# On the biaxial strain in its plane required for a specified band gap in Mo2SeS3 (single layer)

This section seeks the biaxial strain in its plane for which Mo2SeS3 (single layer) attains a band gap of 1.169 eV, allowing a deviation of 0.020 eV. The band gap is calculated with PBEsol+SOC using FLEUR MaX-R8.1. The crystal structures used in these calculations had previously been relaxed with PBE. Runs were possible at 0, +0.5, +1 and +2 % only, and the discussion below is confined to these settings.

The search begins at 0 %, where the result is 1.523 eV. An extreme setting was chosen for the first run, and the result exceeds the target. Consequently the search is confined to one side of the range. The next run, at +1 %, returns 1.388 eV.

Although the change went the right way, it fell short of the target, so the setting is advanced to +2 %. The result there is 1.177 eV. As this value is within the tolerance of the target, the search is concluded, having required three runs in total.